For Ti2SiGe (Pmmm), the density depends on the pressure. The aim is to find the setting that gives 5.52 g/cm³ within a tolerance of 0.03 g/cm³, and PBE calculations in VASP 6.6.1 are used for this. Calculations can be carried out at the following settings only: 0, 5, 10 and 15 GPa.

The search is begun at 0 GPa, where 5.28 g/cm³ is found.

The next setting is fixed by the observation that pressure raises the density. As the present value is too low, the run is made at 5 GPa. It gives 5.50 g/cm³. Since this lies within the tolerance, no further run is needed.